Among 9 crystals that contain boron, the search looks for one whose band gap comes to 1.40 eV, give or take 0.10 eV, calculating candidates one by one with LAK in VASP 6.6.1. Each candidate's mean nearest-neighbour distance has been calculated before, and those values are collected below.

```
candidate  structure  mean nearest-neighbour distance (Å)
AlBPN         Pmc2_1                                1.786
GaBPN           P3m1                                1.793
AlGa3B2N6         Cm                                1.709
InB2N3            Cm                                1.570
AlB3P4         P-43m                                2.068
AlIn3B2N6         Cm                                1.748
Al5BP6          P3m1                                2.279
In2BP3         I-4m2                                2.344
AlGa2B3N6       P31m                                1.658
```

For crystals that contain boron, previous calculations show that those with a larger mean nearest-neighbour distance usually have a smaller band gap, and the search makes use of this trend.

The search starts with AlGa3B2N6, which gives 3.43 eV. Since the value is above the target, the search moves to a crystal with a larger mean nearest-neighbour distance, namely Al5BP6 (2.279 Å), which gives 1.45 eV. With that, the target of 1.40 eV is met within the tolerance, and the search has found its crystal after two runs.